Here I determine the thickness of a film with (111) faces at which TiZn3 (Cu3Au type) reaches a work function of 4.14 eV, within 0.02 eV, by calculation with PBEsol in Quantum ESPRESSO 7.5. I can only carry out calculations at 4.5, 8.9, 13.4 and 17.8 Å and at no other setting.

A first run at 13.4 Å yields 3.99 eV. The result falls short of the target. I do not yet know the direction, so I try 8.9 Å next, giving 4.14 eV. With this I have met the target of 4.14 eV after two runs.